One at a time, candidates from 12 crystals of space group Fm-3m that contain oxygen are calculated with MACE-MPA-0 in MACE 0.3.16, until one shows a lattice parameter a of 8.5696 Å within 0.0200 Å. The candidates and their known mean atomic mass are as follows:

| candidate | mean atomic mass (u) |
|---|---|
| Sr2ZnMoO6 | 43.3 |
| Sr2HgOsO6 | 66.2 |
| Ba2MgIrO6 | 58.7 |
| Sr2ZrPbO6 | 57.0 |
| Ba2TiRuO6 | 52.0 |
| La2ScTiO6 | 46.7 |
| Sr2LaHfO6 | 58.9 |
| SrIrPb2O6 | 79.0 |
| BaSrGe2O6 | 46.6 |
| Ca2TaBiO6 | 56.6 |
| Mg2ZrTiO6 | 28.4 |
| SrCa2IrO6 | 45.6 |

Among crystals of space group Fm-3m that contain oxygen, a higher mean atomic mass has mostly gone with a larger lattice parameter a in earlier results, and the search uses this as a guide.

The first candidate is Sr2HgOsO6, with a lattice parameter a of 8.4183 Å.

The result is below the target. The next candidate, SrIrPb2O6, has a higher mean atomic mass of 79.0 u and gives 8.5868 Å.

With this result the target is met, and the search among the crystals is complete.